### Setting the electron affinity of NaBiS2 (R-3m) by adjustment of thickness of a film with (11-20) faces

Calculations with PBEsol in VASP 6.6.1 are used to find the thickness of a film with (11-20) faces that brings the electron affinity of NaBiS2 (R-3m) to 2.5 eV within 0.1 eV. Only the following settings can be evaluated: 4, 8, 12 and 16.1 Å.

A first calculation at 12 Å yields 3.2 eV. Since the result exceeds the target and the direction is not yet known, a further run is made at 16.1 Å, giving 3.3 eV. The step proved to be in the wrong direction. A run at 8 Å, on the opposite side, yields 3.0 eV. The last step went in the right direction but not far enough. The next run, at 4 Å, gives 2.6 eV. This is within the tolerance of the target, and the search ends.